Calculations with PBE in VASP were used to find at which strain along [100] under uniaxial stress the density of CoCu2Mo (Amm2) came to 9.184 g/cm³, within 0.007 g/cm³. The settings open to the runs were limited to 0, +1, +2 and +3 %.

The first run, at 0 %, gave 9.277 g/cm³. The last value was too high. The next setting, +2 %, was taken from the side indicated by the fact that stretching a crystal usually lowers its density, and the run gave 9.183 g/cm³. This met the target within the tolerance. In all, two runs were made. Exactly 9.184 g/cm³ would have been reached at about +1.98 %, interpolating between the runs.